# Pressure needed to reach a target minimum direct gap in ZnTe (P6_422)

The task is to find the pressure at which ZnTe (P6_422) has a minimum direct gap of 0.958 eV, to within 0.030 eV. The calculations use PBEsol in GPAW 26.7.0. Calculations are available only at the following settings: 0, 2, 4, 6 and 8 GPa.

At 0 GPa, the starting point, the result is 0.461 eV. Run one used an extreme setting and fell short of the target. With only one direction left to try, 2 GPa came next and gave 0.638 eV. A straight line through the last two runs reaches the target at about 5.6 GPa. The nearest available setting is 6 GPa, which gives 0.962 eV. Since this lies within the tolerance, the search is finished.